# Search over pressure for a target density in KH (rock salt)

For KH (rock salt) we set out to find the pressure at which its density reaches 1.74 g/cm³, within 0.02 g/cm³, by calculation with LDA in VASP. The set of settings we were able to run comprises 0, 1.5, 3 and 6 GPa and nothing else.

A first run at 0 GPa yielded 1.63 g/cm³. Since pressure raises the density, and the value found so far was too low, the search shifted to 1.5 GPa, where the result was 1.75 g/cm³. This lies within the tolerance, so the search ended here after two runs.